Which of 15 crystals that contain niobium has a density of states near the Fermi level of 0.36 states/eV per atom, to within 0.03 states/eV per atom? The density of states near the Fermi level is calculated for one candidate after another with vdW-DF-cx in VASP. Earlier calculations already provide volume per atom for all candidates, summarised in this table.

\begin{tabular}{lr}
\hline
candidate & volume per atom (Å³) \\
\hline
NbWS4 (P-6m2) & 18.319 \\
Zr2Nb2CN3 (R-3m) & 11.437 \\
TiNbN2 (P4/mmm) & 10.178 \\
NbN (P-62m) & 11.312 \\
NbO2 (R3m) & 12.662 \\
HfTi2NbN4 (P-6m2) & 10.208 \\
Nb2Pd (P4/nmm) & 16.642 \\
HfNbV2N4 (P-6m2) & 9.712 \\
NbC (rock salt) & 11.264 \\
NbTe2 (R3m) & 25.907 \\
NbPt2 (Immm) & 15.638 \\
NbMo (CsCl type) & 16.477 \\
TaNbN2 (Imm2) & 10.727 \\
TaNb2Ru3 (P4/mmm) & 15.587 \\
NbN (WC type) & 10.713 \\
\hline
\end{tabular}

The choice of candidates draws on earlier results for crystals that contain niobium, in which those with a larger volume per atom mostly show a higher density of states near the Fermi level.

For the first candidate, NbN (P-62m), the density of states near the Fermi level comes out at 0.14 states/eV per atom. The value lies below the target. A candidate with a larger volume per atom is needed. TaNb2Ru3, at 15.587 Å³, gives 1.00 states/eV per atom. From the last two results, a straight line points to a volume per atom of about 12.406 Å³. Closest to that is NbO2, with 12.662 Å³, which gives 0.81 states/eV per atom. Since the result is too high, Zr2Nb2CN3 is chosen next for its smaller volume per atom of 11.437 Å³, and it gives 0.36 states/eV per atom. Being within the tolerance, this crystal concludes the search.